# Finding a crystal with the right formation energy among crystals that contain tantalum

Our goal is to find, among 12 crystals that contain tantalum, a crystal with a formation energy of -2.5435 eV/atom, to within 0.0900 eV/atom. The formation energy is calculated with SevenNet-l3i5 in SevenNet 0.13.0, one candidate at a time. For every candidate we already know the mean atomic mass, listed below.

| candidate | mean atomic mass (u) |
|---|---|
| TiTaAlC (P-3m1) | 67 |
| KLiTaNbO6 (F-43m) | 42 |
| Ta2V3C5 (P-6m2) | 57 |
| TaMoC2 (Pmm2) | 75 |
| TaPO (C2/m) | 76 |
| TaGaO4 (Cmc2_1) | 52 |
| Ta2CuPt (P4/mmm) | 155 |
| TiTaGe2O6 (Fm-3m) | 47 |
| ZrTaMo (Cmmm) | 123 |
| TaNb3N4 (P2_1/m) | 64 |
| Ta2GeC (P3m1) | 112 |
| TiTaC2 (R-3m) | 63 |

To choose the next candidate, we lean on earlier results for crystals that contain tantalum, which show that those with a higher mean atomic mass mostly have a higher formation energy.

First up is ZrTaMo, with a formation energy of 0.1061 eV/atom. The result exceeds the target, so a lower mean atomic mass is needed. KLiTaNbO6 has 42 u and gives -2.4921 eV/atom. That matches the target of -2.5435 eV/atom, and we can stop after two runs.